This search looks for the pressure that gives MgVAsO6 (Cm) a density of 4.32 g/cm³, within 0.02 g/cm³. All runs use PET-OMAD-S in UPET. Runs can only be done at the following settings: 0, 1.5, 3 and 4.5 GPa.

The first result, at 0 GPa, is 3.62 g/cm³.

The value so far is too low. Since pressure raises the density, the next setting to try is 1.5 GPa, and it gives 4.18 g/cm³.

That moved in the right direction, just not far enough. The next run is at 3 GPa, with a result of 4.31 g/cm³.

This is close enough to the target of 4.32 g/cm³, which ends the search after three runs.